Task: find which of 9 crystals that contain phosphorus has a formation energy of −2.10 eV/atom, within 0.08 eV/atom. Formation energy calculated one candidate at a time with PBE+U in VASP.

Mean atomic mass is available for every candidate:

```
candidate  structure  mean atomic mass (u)
CoAg2P2O7       C2/c                 37.38
MnPO4           Pnma                 24.98
GdCo4P12        Im-3                 44.98
Gd3Ni7P4        C2/m                 71.89
RbCoP3O9       P-6c2                 27.24
ZnNi2P2O8       Fddd                 28.67
MnCuPO4         Cmcm                 30.49
Gd2AgSiP      Cmc2_1                 96.29
EuCo9P4       I4/mcm                 57.59
```

Guide for the search: in earlier results for crystals that contain phosphorus, formation energy mostly rises with mean atomic mass, a higher mean atomic mass going with a higher formation energy.

Run 1, GdCo4P12: formation energy −0.55 eV/atom. Above target, so lower mean atomic mass next: MnPO4, mean atomic mass 24.98 u, gives −2.45 eV/atom. Linear estimate: mean atomic mass about 28.66 u. Closest remaining candidate ZnNi2P2O8 (28.67 u): −2.04 eV/atom. That meets the target of −2.10 eV/atom, so this crystal is the one looked for. Stopped after three runs.